# Finding the biaxial strain in the (0001) plane that gives MnSnO3 (R3c) the wanted volume per atom

We look for the biaxial strain in the (0001) plane that gives MnSnO3 (R3c) a volume per atom of 12.111 Å³, within 0.030 Å³, using PET-OMat-S calculations in UPET 0.3.1. You may choose from -4.5, -3, -1.5 and 0 %, and no other settings are possible.

We start at −4.5 % and obtain 11.768 Å³. So far the result is too low, and it is known that stretching a crystal usually gives it more volume. The search therefore continues with −3 % and obtains 11.950 Å³. The last two runs, joined by a straight line, point to about −1.7 %. At −1.5 %, the nearest setting available, the result is 12.124 Å³. That is close enough to 12.111 Å³ to lie within the tolerance, so the search stops after three runs.